# Finding a target elastic constant C11 among crystals that contain palladium

The task: among 11 crystals that contain palladium, find one with an elastic constant C11 of 91.96 GPa, within 9.00 GPa. Each candidate is calculated in turn with MACE-MPA-0 in MACE 0.3.16.

We start from earlier calculations. They give the following formation energy for the candidates.

| candidate | formation energy (eV/atom) |
|---|---|
| ZnPdRuPb (P4mm) | 0.028 |
| ZnCo3Ni3Pd (P4mm) | −0.026 |
| Al2Pd (P-62m) | −0.618 |
| Mg3Pd3P4 (P-43m) | −0.395 |
| Au2PdSn (F-43m) | −0.192 |
| CdPdO2 (P4/mmm) | −0.649 |
| FePdIr6 (P4/mmm) | 0.053 |
| Ni3Pd (R-3m) | 0.074 |
| La3Pd3As4 (I-43d) | −1.051 |
| Pd5Ru2Si2Ge2 (P3m1) | −0.338 |
| Mn2PdPt (F-43m) | −0.097 |

For crystals that contain palladium, earlier results help. When the formation energy is higher, the elastic constant C11 is mostly higher as well. The choice follows this trend. The first candidate is ZnCo3Ni3Pd. Its elastic constant C11 comes out at 321.36 GPa. Above target, so the search turns to a lower formation energy. CdPdO2 has −0.649 eV/atom and gives 301.07 GPa. The value is above the target. Next is La3Pd3As4, with a lower formation energy of −1.051 eV/atom. It gives 91.14 GPa. Close enough. This is the crystal with a result near 91.96 GPa, and no more candidates are needed.